This section asks which of 10 crystals that contain boron reaches a band gap of 2.12 eV, to within 0.08 eV. Candidates are calculated one by one with LDA in SIESTA 5.4.2. The geometries used here come from an earlier relaxation with PBE+D3(BJ).

The candidates and their known mean atomic masses are listed below.

```
candidate	structure	mean atomic mass (u)
B4PN3	Pmm2	14.53
InB7N8	Pmm2	18.91
B4SbN3	Pmm2	25.88
Al2B2SbN3	R3m	29.92
Al2B2AsN3	R3m	24.07
B4AsN3	Pmm2	20.02
GaB5P2N4	Amm2	20.15
InB5N6	P-62m	21.08
AlB7N8	Pmm2	13.42
AlB3AsN3	Pmm2	22.04
```

Earlier results for crystals that contain boron show that those with a higher mean atomic mass mostly have a smaller band gap. This guides the choice of candidates.

The first candidate is Al2B2AsN3. Its band gap comes out as 0.00 eV. Since the result is too low, B4PN3 is chosen next for its lower mean atomic mass of 14.53 u. It yields 1.16 eV. A result that is too low calls for a lower mean atomic mass. The candidate AlB7N8 has 13.42 u. It yields 2.07 eV. With this result, the target of 2.12 eV is met within the tolerance. The crystal sought has thus been found.